## Mean nearest-neighbour distance as a selection criterion for crystals of four elements

A crystal is sought among 11 crystals of four elements whose mean nearest-neighbour distance lies within 0.0300 Å of 2.1571 Å. The candidates are calculated in turn with PBE, run in VASP 6.6.1.

The following table gives the known mean atomic mass of every candidate.

```
candidate             mean atomic mass (u)
Fe3CoNi2P3 (Amm2)                       49
GeSnCO (P3m1)                           55
Be2Cd2TeSe3 (Pmm2)                      76
Ba3Mg2Ta3Sb10 (Amm2)                   123
CdSnBiP (R3m)                          118
LiAgIBr (R3m)                           80
ZrTiGe2Se8 (Immm)                       76
Ca2MgMoO6 (I4/m)                        30
InAu2PdSn (P3m1)                       147
La2CuSnO6 (R-3)                         56
CaLiZr2Pt12 (I4/mmm)                   161
```

For crystals of four elements, earlier results indicate that a higher mean atomic mass mostly goes with a larger mean nearest-neighbour distance. The search uses this relation.

1. The first candidate is CdSnBiP. Its mean nearest-neighbour distance comes out as 2.6499 Å.
2. The value is too high. Moving to a lower mean atomic mass, we calculate GeSnCO, whose mean atomic mass is 55 u, and obtain 2.1449 Å.

Since this value is within the tolerance of the target, the crystal is the one sought, found after two runs.